**How the band gap of Al2AsPO8 (P222) depends on biaxial strain in the (100) plane**

At what biaxial strain in the (100) plane does the band gap of Al2AsPO8 (P222) come to 6.224 eV, to within 0.005 eV? I looked for it with PBE0@PBE, run in GPAW 26.7.0. The crystal structures had been relaxed beforehand with PBE+D3(BJ), a different method from the one used here. Any run would have to use one of -2.4, -1.6, -0.8 and 0 %.

I started at 0 %. That gives 6.146 eV. Since the first run already used a setting at the end of the range, there was nowhere to go but back. Its value had been too low. I moved to -1.6 %. That run gives 6.222 eV. This one is within the tolerance. The search is finished.